Searching crystals that contain beryllium for a wanted formation energy

Our task is to find, among 9 crystals that contain beryllium, a crystal whose formation energy is −1.146 eV/atom, within 0.090 eV/atom. We use r2SCAN+rVV10 in the unnamed plane-wave code and calculate one candidate after another. The mean atomic mass is already known for every candidate. Here it is:

```
candidate	mean atomic mass (u)
BeCdSn2P4 (I-4)	60
BeO (P4_2/mnm)	13
MgBe3O4 (I-42m)	14
Be4Se3O (P-43m)	36
Be3CoO4 (I-42m)	19
Be3CdO4 (I-42m)	25
Be4S3O (P-43m)	19
ZnBe3Te3S (R3m)	63
CaBe3O4 (I-42m)	16
```

We can use a trend seen in earlier results for crystals that contain beryllium. Those with a higher mean atomic mass mostly have a higher formation energy, which tells us where to look. The first candidate is Be3CoO4, which gives −2.445 eV/atom. That is too low, so next we try a crystal with a higher mean atomic mass: Be4Se3O, whose mean atomic mass is 36 u. It gives −1.183 eV/atom. This crystal meets the target of −1.146 eV/atom, so no more candidates need to be checked. In total the search took two runs.